This search looked for a minimum direct gap of 0.60 eV, within 0.05 eV, among 11 single layers. The minimum direct gap was computed candidate by candidate with rev-vdW-DF2 in VASP.

Each candidate's mean nearest-neighbour distance, as obtained in earlier calculations, is given in the following table.

\begin{tabular}{lr}
\hline
candidate & mean nearest-neighbour distance (Å) \\
\hline
GeO & 2.09 \\
MoS2 & 2.41 \\
ScSnSbTe4 & 3.00 \\
WMoS4 & 2.41 \\
Hg2MoO4 & 1.92 \\
PtSn2S6 & 2.48 \\
Tl2ICl & 3.12 \\
AlSe & 2.47 \\
ZnBi2Te4 & 2.99 \\
Hf3Se5S & 2.61 \\
HfSnS4 & 2.56 \\
\hline
\end{tabular}

The search drew on earlier results for single layers, in which a larger mean nearest-neighbour distance mostly coincided with a smaller minimum direct gap.

First, PtSn2S6 was calculated. Its minimum direct gap came out as 1.82 eV. The result lay above the target. The next candidate, ScSnSbTe4, had a larger mean nearest-neighbour distance (3.00 Å) and gave 0.62 eV. The match was found here, after two runs.